**A target bulk modulus among crystals that contain hafnium**

Search among 11 crystals that contain hafnium for a bulk modulus of 143.1 GPa, within 6.0 GPa. Each candidate is calculated separately with PET-OMat-S, using UPET.

For each candidate, the volume per atom is already available from previous calculations:

| candidate | volume per atom (Å³) |
|---|---|
| Hf2W3Si10 (C2/m) | 14.6 |
| HfGeSn2N4 (Cm) | 15.9 |
| ZrHfAlAsTe2 (P-4m2) | 21.9 |
| ZrHfTiPdSi4 (Pm) | 16.2 |
| HfMn3Fe3Ge6 (P2) | 14.0 |
| Zr2HfTaFe8 (P3m1) | 14.0 |
| Hf2Ti2ZnAu (Cm) | 18.5 |
| HfFePd6 (P4/mmm) | 15.4 |
| HfTi2MoC4 (P2/m) | 10.7 |
| Zr2Hf2TiN5 (R-3m) | 11.5 |
| Hf5P4C (I4/m) | 16.9 |

Among crystals that contain hafnium, a larger volume per atom has mostly gone with a lower bulk modulus in earlier results. The search uses this as a guide.

HfTi2MoC4 is calculated first and gives 264.6 GPa.

Since the value exceeds the target, we move to a larger volume per atom and take Hf5P4C, whose volume per atom is 16.9 Å³. The result is 141.8 GPa.

This crystal meets the target 143.1 GPa within the tolerance, so it is the one sought. The search ends after two runs.